The question here is which of the 10 crystals of space group F-43m comes to an elastic constant C11 of 397.8 GPa, to within 10.0 GPa. Calculations are done one candidate at a time, with SevenNet-0+D3(BJ) in SevenNet 0.13.0.

Previous calculations supply the volume per atom of each candidate, shown in the table that follows.

| candidate | volume per atom (Å³) |
|---|---|
| Zn4SiSnO8 | 10.86 |
| MgZnAl4O8 | 9.55 |
| Hf5SiN8 | 12.20 |
| SiCO4 | 13.61 |
| SiGe5N8 | 9.76 |
| SrTaSbO6 | 13.74 |
| HfSi5N8 | 9.16 |
| TiSiO4 | 20.75 |
| SnSiO4 | 22.69 |
| Cd4SiSnO8 | 13.06 |

Among crystals of space group F-43m, a larger volume per atom has mostly gone with a lower elastic constant C11 in earlier results. The search used this as a guide.

1. The search begins with SiCO4, whose elastic constant C11 comes out at 248.8 GPa.
2. To bring the value up, a candidate with a smaller volume per atom is needed. HfSi5N8, whose volume per atom is 9.16 Å³, gives 405.4 GPa.

The result lies within the tolerance, which makes this the crystal being looked for.